Finding a wanted minimum optical phonon frequency among crystals of space group Cm

Which of 10 crystals of space group Cm has a minimum optical phonon frequency of 94 cm⁻¹, within 5 cm⁻¹? We calculate the minimum optical phonon frequency one candidate at a time with PET-OMat-S in UPET 0.3.1. Earlier work has given us the bulk modulus for all candidates, shown in the following table.

| candidate | bulk modulus (GPa) |
|---|---|
| Ge5C3 | 106 |
| TaSi4Ge5 | 69 |
| In4SbP3 | 50 |
| Y3Al5N8 | 143 |
| AlGaIn2Sb3As | 44 |
| Si2Ge3Sn | 60 |
| Si5GePb2 | 58 |
| Sc2AlInN4 | 192 |
| Co2Ni | 174 |
| VMoH | 207 |

Among crystals of space group Cm, a higher bulk modulus has mostly gone with a higher minimum optical phonon frequency in earlier results, which helps us decide what to try. Our first calculation is for In4SbP3, and it gives a minimum optical phonon frequency of 39 cm⁻¹. Since the result is below the target, we pick a crystal with a higher bulk modulus, namely Y3Al5N8 (143 GPa). It gives 94 cm⁻¹. This is close enough, so the search ends with this crystal after two runs.